### Finding the biaxial strain in the (0001) plane that gives Zr3Al3C5 (P6_3/mmc) a chosen density

At what biaxial strain in the (0001) plane does the density of Zr3Al3C5 (P6_3/mmc) reach 5.29 g/cm³, within 0.01 g/cm³? We answer this with calculations using PBEsol in the unnamed plane-wave code. Only the following settings are available for runs: -1, 0, +1 and +2 %.

The first run, at +2 %, gives 5.06 g/cm³.

Here stretching a crystal usually lowers its density. With the value so far too low, that places the next run at +1 %, and the result there is 5.14 g/cm³.

From a straight line through the last two points we estimate -0.9 %. The closest setting available is -1 %, giving 5.29 g/cm³.

This result is close enough to the target of 5.29 g/cm³, and we stop here after three runs.